We want the share of Si replaced by Sb at which the lattice parameter c of Si4C (I-4m2) reaches 25.68 Å, within 0.02 Å, and we find it with PBEsol calculations in VASP 6.6.1. We can only run calculations at 0, 2.5, 6.25 and 12.5 %, so those are the settings we have to work with.

Running first at 2.5 %, we get 25.49 Å. We need a higher value but can't tell the direction from one run, so we check 12.5 %. It gives 25.87 Å. The linear estimate from the last two runs puts the target at about 7.5 %. So we go to 6.25 %, the nearest setting we have, which gives 25.67 Å. Close enough: the result sits within the tolerance, so the search ends here.